Our aim was to locate the pressure at which RbLiTa2O6 (Fm-3m) has a minimum direct gap of 2.22 eV, allowing a deviation of 0.01 eV, and we did this through a series of PBEsol calculations in VASP. The calculations could only be carried out at 0, 2.5, 5, 7.5 and 10 GPa, so the answer has to be read from these settings.

We began at 0 GPa and obtained 2.13 eV. After the first run, made at an extreme of the range, came out too low, the direction of the search was fixed, and the following run at 5 GPa produced 2.18 eV. From a linear estimate based on the last two runs we expected the target at about 9.0 GPa, so we ran at 10 GPa, the closest setting available, and obtained 2.22 eV. This lies within the tolerance, so the search ended here after three runs.